At which strain along [1-100] under uniaxial stress does the mean nearest-neighbour distance of WMo2N3 (P-3m1) equal 2.150 Å, within 0.001 Å? Calculations with PBEsol in VASP settle it. Only -3, -2, -1 and 0 % can be used. Other settings are not available for runs.

The opening run uses 0 %. It yields 2.160 Å. So far the result is too high. Since stretching a crystal usually moves its atoms apart, the search moves to -1 %. That run gives 2.157 Å. The last two runs define a straight line. It meets the target near -3.3 %. The run is made at -3 %, the nearest setting, and gives 2.149 Å. The target is met. The search ends here, after three runs.